Choosing the strain along [11-20] under uniaxial stress for a set uniaxial stress in Ca3P2 (P-3m1)

This search looks for the strain along [11-20] under uniaxial stress that gives Ca3P2 (P-3m1) a uniaxial stress of 0.46 GPa ± 0.09 GPa. The runs are made with LDA in SIESTA 5.4.2. The available settings are limited to -2, -1, +1 and +2 %.

At +2 %, the first calculation gives 1.00 GPa.

So far the value is too high. It is known that more stretching needs more tensile stress. This points to +1 % as the next setting. The result is 0.49 GPa.

This is within the tolerance of the target. The search ends with two runs in total.